Finding which of the 14 crystals that contain platinum has a maximum atomic spin moment of 4.108 μB, within 0.100 μB, meant calculating the candidates one after the other, which I did with rSCAN in VASP. For the structures, I took the ones previously relaxed with PBE. The following table gives the density of states near the Fermi level of all the candidates, as found in earlier calculations.

```
candidate	structure	DOS within 0.2 eV of the Fermi level (states/eV per atom)
Co4PdPt	R-3m	0.9
Co2NiPt	I4/mmm	0.8
NiAgPt2	P4/mmm	0.8
Ni4PdPt	R-3m	1.4
FeCoPt2	Cmmm	0.6
MnFeNi3Pt3	P4mm	0.5
Ni2PdPt	P4mm	1.0
FeNi2Pt	P4mm	1.0
MnAlPt2	Heusler	0.4
Fe2Co3Pt3	P-4m2	0.6
Fe3Co2Pt	Cmmm	0.7
MnPt3	Cu3Au type	0.7
ScTaFe3Pt3	P-4m2	0.4
MnNi6Pt	P4/mmm	1.0
```

The choice was guided by earlier results for crystals that contain platinum, where those with a higher density of states near the Fermi level mostly have a smaller maximum atomic spin moment. To begin with I took Co4PdPt, which gave 2.076 μB. Since the result was below the target, I moved to MnAlPt2, with a lower density of states near the Fermi level of 0.4 states/eV per atom, and got 4.041 μB. That makes this crystal the one being looked for, and the search stops here.